Using EAM in LAMMPS 22 Jul 2025, we look for the biaxial strain in the (0001) plane that brings the volume per atom of Fe2Ni (CdI2 type) to 11.44 Å³, within 0.03 Å³. The set of allowed settings is limited to -2, -1, 0, +1 and +2 %.

The search begins with a run at −1 %, which gives 11.25 Å³. We know that stretching a crystal usually gives it more volume. With the current value too low, this points to +1 % as the next setting, which gives 11.59 Å³. The last two runs define a straight line, which crosses the target at about +0.1 %. At 0 %, the nearest available setting, the result is 11.43 Å³. This is within the tolerance, so the search ends after three runs.